The aim is to find the pressure at which TaBrN (P3m1) has a lattice parameter a of 3.2291 Å, to within 0.0020 Å. The runs use PBE+D3(BJ) in VASP. The settings available for the runs are 0, 1.5, 3 and 4.5 GPa, and no others.

Run one is at 0 GPa. It gives 3.2522 Å.

The value so far is too high. Since pressure usually shortens the lattice parameters, we move to 3 GPa, which gives 3.2324 Å.

The last step went the right way but not far enough, so we go further, to 4.5 GPa. It gives 3.2232 Å.

Neither 3 GPa nor 4.5 GPa gives a result within the tolerance, although the target of 3.2291 Å lies between them and they are neighbours. The better of the two is 3 GPa with 3.2324 Å. A straight line through both results crosses the target near 3.5 GPa.